The task is to pick, from 13 crystals of space group C2/c, a crystal with a minimum direct gap of 3.676 eV within 0.100 eV. We calculate the minimum direct gap with PBEsol in GPAW, one candidate at a time. The following table gives the known mean atomic mass for every candidate.

```
candidate  mean atomic mass (u)
SrSe2C2N2                    43
KNaTiO3                      26
MgZnSi2O6                    24
Pb2TeS5                      88
InAuS3                       82
K2Sn2Se5                     79
Pb2TeSe5                    117
Pb2TeO5                      78
Al2Ge2O7                     28
MgSiO3                       20
Sr2ScTaO6                    50
Sr2ScBiO6                    53
AlIn2N3                      50
```

The choice is guided by a trend seen in earlier results for crystals of space group C2/c: a higher mean atomic mass mostly comes with a smaller minimum direct gap.

We begin with Sr2ScTaO6, which gives 3.440 eV. That falls short, so a crystal with a lower mean atomic mass is next. For SrSe2C2N2, with a mean atomic mass of 43 u, we find 3.263 eV. Contrary to the rule of thumb, SrSe2C2N2 takes us further from the target. The mean atomic mass alone does not decide the outcome. Since the result is too low, we move to Al2Ge2O7, whose mean atomic mass of 28 u is lower. Its result is 3.381 eV. Being below the target, this points to a lower mean atomic mass, so we try MgZnSi2O6 at 24 u. It yields 4.101 eV. The value lies above the target, so the next candidate should have a higher mean atomic mass. We choose KNaTiO3 (26 u) and obtain 3.717 eV. This is the crystal we wanted, and the search ended after five runs.